# The biaxial strain in the (001) plane at which Mn2FeCo (Immm) reaches a chosen volume per atom

At which biaxial strain in the (001) plane does the volume per atom of Mn2FeCo (Immm) reach 11.44 Å³, within 0.02 Å³? Calculations with PET-OMat-S in UPET 0.3.1 answer this. The available settings are 0, +0.8, +1.6 and +2.4 %, and no other values can be run.

We start at 0 %. The result is 11.17 Å³.

The value so far is too low. Since stretching a crystal usually gives it more volume, the next setting to try is +0.8 %, which gives 11.28 Å³.

A linear estimate based on the last two runs gives about +1.96 %. Running at the nearest setting, +1.6 %, yields 11.39 Å³.

The direction was right, the step too short. A run at +2.4 %, further in the same direction, gives 11.50 Å³.

Since +1.6 % and +2.4 % are neighbouring settings whose results enclose the target of 11.44 Å³, and neither result falls within the tolerance, no available setting meets the target. We report +1.6 %, which comes closest with 11.39 Å³. A straight line between the two results puts the target at about +1.96 %.